Setting the volume per atom of MgSc2GeO6 (P2_1/c) through the pressure

At which pressure does the volume per atom of MgSc2GeO6 (P2_1/c) come to 9.47 Å³, within 0.03 Å³? I answered this with calculations using PBEsol in VASP. Only 0, 5, 10 and 15 GPa can be used as settings.

The first run, at 5 GPa, gives 9.71 Å³. The value so far is too high. Since pressure lowers the volume per atom, I moved to 10 GPa, which gave 9.48 Å³. The value is within the tolerance, so the search was complete after two runs.